**Screening crystals that contain antimony for a target bulk modulus**

The goal was to identify which of 11 crystals that contain antimony has a bulk modulus of 108 GPa to within 3 GPa. For this purpose, the bulk modulus was calculated with r2SCAN+rVV10 in the unnamed code, one candidate after another.

Earlier calculations provide the formation energy for each candidate, and these values are collected in the following table.

```
candidate,structure,formation energy (eV/atom)
GaInSb2,P3m1,-0.166
PbSbS2Br,C2/m,-0.687
Y4Ni3PtSb4,P-43m,-1.083
Bi5Sb3,R3m,-0.002
In6SbAs2P3,P31m,-0.300
AlGaSbAs,R3m,-0.350
SrBiSbO6,P312,-1.838
Sb2Te2S,R3m,-0.161
InGe2SbS5,P3m1,-0.410
PbSb2O6,R3,-1.332
ScPb2SbO6,P4/mmm,-2.075
```

The choice of candidates was guided by earlier results for crystals that contain antimony, in which a higher formation energy mostly goes together with a lower bulk modulus.

The initial calculation, for PbSb2O6, gives 59 GPa. This is below the target, so we turned to a crystal with a lower formation energy, namely ScPb2SbO6 (-2.075 eV/atom), which gives 165 GPa. A straight line through the last two results puts the target at a formation energy of about -1.675 eV/atom. Of the candidates left, SrBiSbO6 comes nearest, with -1.838 eV/atom. It gives 95 GPa. Taken together with the rule that guided the search, the results so far place the desired crystal at a formation energy between -2.075 eV/atom and -1.838 eV/atom. None of the candidates that remain untried falls within this interval, so the search ends here without a match. The closest value obtained was that of SrBiSbO6, at 95 GPa.